Finding a crystal with a chosen formation energy among crystals of space group C2/m

Our question: which of 8 crystals of space group C2/m has a formation energy of -2.1592 eV/atom, within 0.0500 eV/atom? We calculate the formation energy for one candidate at a time, with r2SCAN+D4 in the unnamed code.

The table below lists the mean nearest-neighbour distance for each candidate. These values come from earlier calculations.

```
candidate   mean nearest-neighbour distance (Å)
Ga3AlN4                                  2.0619
AlCl3                                    2.3225
Ba2Cu2O3                                 1.9879
Bi8TeSe3O8                               2.5084
Bi8Te3SeO8                               2.5329
Na2Al3AgO6                               2.0395
NaAl3Ag2O6                               2.0608
Na2In3AgS6                               2.6721
```

For crystals of space group C2/m, past results show a trend. When the mean nearest-neighbour distance is larger, the formation energy is mostly higher as well. We let this guide the search. Candidate one is Ga3AlN4, with a result of -0.5659 eV/atom. Above the target, so the next candidate should have a smaller mean nearest-neighbour distance. Na2Al3AgO6, at 2.0395 Å, gives -2.5518 eV/atom. With the result below the target, the search moved to NaAl3Ag2O6, whose mean nearest-neighbour distance is larger at 2.0608 Å, and obtained -2.3189 eV/atom. After three runs, the search stops here. The results so far and the search rule point to a mean nearest-neighbour distance between 2.0608 Å and 2.0619 Å. None of the untried candidates has a value in that range. The closest result was that of NaAl3Ag2O6, at -2.3189 eV/atom.